The candidates are 10 crystals that contain magnesium. The goal is an effective electron mass of 0.26 mₑ, within 0.01 mₑ. We calculate the effective electron mass of one candidate after another, with PBEsol in GPAW 26.7.0. Each candidate has a known band gap from earlier calculations. See the table.

| candidate | structure | band gap (eV) |
|---|---|---|
| Mg2GeO4 | I-42d | 3.21 |
| Mg4Ta2S9 | P-3c1 | 0.99 |
| MgZn8CdSe10 | P3m1 | 0.96 |
| Mg3ZnSO3 | Amm2 | 1.12 |
| Mg4CI4 | I4/mmm | 0.30 |
| K4Mg4Sb3As | I4mm | 1.24 |
| Mg2PbSe3 | P-3m1 | 0.92 |
| MgSn2Br6 | P-31m | 1.56 |
| Mg2HfTiO6 | P4mm | 2.66 |
| MgCuHBr2 | P2/m | 1.39 |

The rule for crystals that contain magnesium is simple. A larger band gap mostly comes with a larger effective electron mass. So band gap guides the search.

The first candidate is MgZn8CdSe10. Its effective electron mass comes out as 0.10 mₑ. Too low. Next is MgSn2Br6, whose band gap is larger (1.56 eV). The result is 0.33 mₑ. A linear estimate from the last two results gives a band gap of about 1.38 eV. The closest remaining candidate is MgCuHBr2 (1.39 eV). Its result is 0.45 mₑ. MgCuHBr2 went the wrong way, against the rule of thumb. The band gap alone does not decide the result. We continue. Since the value is too high, the search moves to Mg3ZnSO3, whose band gap is smaller at 1.12 eV. Its result is 0.27 mₑ. The result meets 0.26 mₑ. This is the crystal we sought, found after four runs.